At which pressure does the mean nearest-neighbour distance of Si3N4 (Fd-3m) reach 1.8038 Å, within 0.0020 Å? We answer this with PBE calculations in VASP. We can run the calculation at 0, 4, 8 and 16 GPa, but not at any other setting.

Starting from 0 GPa, the calculation returns 1.8163 Å. So far the result is too high. It is known that pressure usually brings the atoms closer together. This points to 4 GPa as the next setting, which yields 1.8077 Å. The value moved toward the target without reaching it. At 16 GPa, further on, the result is 1.7847 Å. The results at 4 GPa and 16 GPa bracket the target. A run at 8 GPa, between the two, yields 1.7996 Å. The search ends without a match. Settings 4 GPa and 8 GPa are neighbours, and their results enclose 1.8038 Å, yet both fall outside the tolerance. Closest is 4 GPa at 1.8077 Å. Linear interpolation puts the target near 5.9 GPa.

The table below lists all runs described above, in the order in which they were made.

```
pressure (GPa)  mean nearest-neighbour distance (Å)
0                                            1.8163
4                                            1.8077
16                                           1.7847
8                                            1.7996
```